The task is to find the biaxial strain in the (010) plane at which the strain normal to the plane of Cd3TeSe2 (Cmc2_1) reaches 0.85 %, within 0.20 %. Calculations with PBEsol in VASP 6.6.1 answer this. Calculations are available only at -2, -1, +1 and +2 %.

A first calculation at +2 % yields −1.72 %.
A result that is too low calls for a change of setting. The change is chosen because a crystal that is stretched in a plane usually gets thinner across it. −1 % is taken next. It yields 0.85 %.
The target of 0.85 % is reached within the tolerance. The search ends after two runs.